# Which of the crystals of space group Amm2 that contain oxygen has the wanted minimum direct gap

We search 9 crystals of space group Amm2 that contain oxygen for a minimum direct gap of 2.4 eV, allowing 0.1 eV. The candidates are calculated one after another with LDA, using SIESTA. The structures used here come from an earlier relaxation with PBEsol.

The mean atomic mass of every candidate is already known and is listed below.

| candidate | mean atomic mass (u) |
|---|---|
| Sr2HfTiO6 | 49.8 |
| Ba2HfTiO6 | 59.7 |
| Hf3SiO8 | 57.6 |
| BaSrZn2S2O2 | 56.5 |
| KScZr2O6 | 36.2 |
| CaCdS2O8 | 28.7 |
| Hf3SnO8 | 65.2 |
| Hf3GeO8 | 61.3 |
| Sr2ZrTiO6 | 41.0 |

Among crystals of space group Amm2 that contain oxygen, a higher mean atomic mass mostly goes with a smaller minimum direct gap, according to earlier results. We use this to choose the next candidate.

For the first candidate, KScZr2O6, the calculation gives 3.7 eV.

The result is above the target. We therefore turn to a crystal with a higher mean atomic mass, namely Hf3GeO8 (61.3 u), and obtain 2.4 eV.

The search is therefore complete after two runs, and this crystal is the answer.